**Finding the right biaxial strain in the (0001) plane for a chosen in-plane stress in BeO (wurtzite)**

Calculations with LDA, run in ABINIT, are used to find the biaxial strain in the (0001) plane that brings the in-plane stress of BeO (wurtzite) to 5.2 GPa, allowing 0.6 GPa either way. The choice is limited, as the calculations can be carried out only at -1, -0.5, +0.5 and +1 %.

At −0.5 %, the starting point, the result is −2.9 GPa. So far the value is too low. Since more stretching needs more tensile stress, the next setting to try is +1 %, which gives 5.4 GPa. This falls within the tolerance of the target, and the search ends after two runs.